**Finding the pressure that gives Co3NiSi4 (R3) a target mean nearest-neighbour distance**

At what pressure does Co3NiSi4 (R3) reach a mean nearest-neighbour distance of 2.302 Å, to within 0.002 Å? To find out, we run PBE calculations in VASP 6.6.1 at several settings. The settings available for a run are 0, 4, 8 and 12 GPa, and nothing in between.

Running at 0 GPa first, we obtain 2.325 Å. Running 8 GPa next gives 2.303 Å. This setting was chosen because the value was too high and pressure usually brings the atoms closer together. This is within the tolerance of the target, so the search stops here.